I looked for a bulk modulus of 215.52 GPa, within 6.00 GPa, among 14 crystals that contain titanium. Each candidate was calculated in turn, using PET-OMat-S in UPET. The table lists the volume per atom of every candidate. These values come from earlier calculations.

| candidate | volume per atom (Å³) |
|---|---|
| TiAs (rock salt) | 17.5 |
| TiNb2C3 (Immm) | 11.0 |
| TiCrN2 (P4/mmm) | 9.2 |
| Zr3Hf2TiC2N4 (Amm2) | 11.9 |
| HfTiNbRuN4 (P2/m) | 10.6 |
| TiCo3Rh3Mo (P4mm) | 12.9 |
| Zr2HfTi2N5 (Immm) | 11.1 |
| TiCoPtMo (F-43m) | 14.2 |
| TiAl2Co2 (I4/mmm) | 13.4 |
| HfTi3ZnAu (Cm) | 17.7 |
| TiNbN (P3m1) | 13.2 |
| TiIr2WO8 (Cmm2) | 11.3 |
| Ti2AlW (P4/mmm) | 16.3 |
| TiNi2PdSi8 (Cmmm) | 14.9 |

The choice follows a trend seen for crystals that contain titanium: where the volume per atom is larger, the bulk modulus is mostly lower.

The first candidate was HfTi3ZnAu. Its bulk modulus came out at 115.79 GPa.

That falls short. A crystal with a smaller volume per atom should help, so I ran TiNbN, whose volume per atom is 13.2 Å³. It gave 204.19 GPa.

A linear estimate from the last two results points to a volume per atom near 12.6 Å³. The closest remaining candidate is TiCo3Rh3Mo (12.9 Å³). The result was 219.69 GPa.

This one fits, so I stopped here.